### Determination of the strain along [100] under uniaxial stress at which HfTi3Si4 (Pmmm) attains a specified volume per atom

This entry documents a search for the strain along [100] under uniaxial stress at which HfTi3Si4 (Pmmm) attains a volume per atom of 15.119 Å³ (tolerance 0.008 Å³), using PET-MAD-S 1.6 in UPET 0.3.1. The search is restricted to the computed settings, namely -3, -2, -1 and 0 %.

At 0 %, the initial calculation yields 15.223 Å³. As stretching a crystal usually gives it more volume, and the value obtained so far was too high, the search continued with −1 %. The result was 15.176 Å³. On a straight line through the last two results, the target lies at approximately −2.2 %. At −2 %, the closest available setting, the value is 15.119 Å³. The target is reached at −2 %, where the result is 15.119 Å³, after three runs.

A complete list of the runs described above follows, arranged in the order of execution.

| strain (%) | volume per atom (Å³) |
|---|---|
| 0 | 15.223 |
| −1 | 15.176 |
| −2 | 15.119 |